# Search over strain along [0001] under uniaxial stress for a prescribed volume per atom of Al2B3N5 (R3m)

The aim here is to find the strain along [0001] under uniaxial stress for which Al2B3N5 (R3m) has a volume per atom of 7.77 Å³, to within 0.01 Å³. Calculations were carried out with SevenNet 0.13.0 at the SevenNet-0 level. Runs are available at -1.5, 0, +1.5 and +3 % and at no other settings.

A calculation at +3 % gives a value of 7.93 Å³.

The value obtained so far is too high. Since stretching a crystal usually gives it more volume, the next run was made at 0 %, which gives 7.77 Å³.

With the target of 7.77 Å³ now matched within the tolerance, the search ends after two runs.